# A target refractive index at 193 nm among crystals of three elements

This section looks for a crystal among 11 crystals of three elements whose refractive index at 193 nm is 2.73, within 0.04. Candidates are calculated one after another with r2SCAN in VASP.

Earlier calculations give the band gap for every candidate, as listed here.

```
candidate          band gap (eV)
ScGa3N4 (P-43m)             2.76
NiIrGe2 (Pmc2_1)            0.00
Y3AlN (Pm-3m)               0.00
Sn3Te2Se (I4/mmm)           0.00
La2CuO4 (I4/mmm)            0.00
Mn4Ga5Ni (P4/mmm)           0.00
Ta2MoO8 (Cmm2)              1.58
Ta3NbAl12 (Im-3m)           0.00
SrW2O6 (P-31m)              0.00
Ti3NbAl12 (Im-3m)           0.00
MgW2O6 (P-31m)              0.00
```

Guided by earlier results for crystals of three elements, the search assumes that a larger band gap mostly means a higher refractive index at 193 nm.

1. Starting with SrW2O6, the calculation gives 1.64.
2. With the result too low, ScGa3N4 follows, having a larger band gap of 2.76 eV. It gives 2.72.

This crystal is the one that was looked for, found after two runs.